Which of 9 films with (0001) faces reaches an ionisation energy of 1.8 eV, within 0.2 eV? We compute candidates one by one using WC in GPAW. We take structures that were relaxed beforehand with PBE, not with the method of these calculations. The table lists the band gap of every candidate, taken from earlier calculations.

```
candidate       crystal structure                     film  band gap (eV)
Rb2KBi(0001)                    –   12 Å, K at the surface           0.17
Si5Se2O8(0001)                  –   9 Å, Se at the surface           2.36
Ge3N4(0001)                P6_3/m                    6.2 Å           1.05
Rh2O3(0001)                  R-3c                    9.3 Å           0.41
SrCd2P2(0001)               P-3m1                   22.0 Å           0.59
CsRb2Bi(0001)                   –  12 Å, Cs at the surface           0.15
Si(0001)                 P6_3/mmc         12.7 Å, H-capped           0.65
SnO2(0001)                 P3_221                   10.6 Å           1.72
Tl6TeO6(0001)                 R-3                   11.2 Å           1.70
```

Earlier results for films with (0001) faces show that those with a larger band gap mostly have a higher ionisation energy. This guides the choice of candidates.

First candidate: Rb2KBi(0001). Its ionisation energy comes out at 2.4 eV. That is too high, so we move to a crystal with a smaller band gap: CsRb2Bi(0001), at 0.15 eV. It gives 1.9 eV. This is the crystal we want, and the search ends.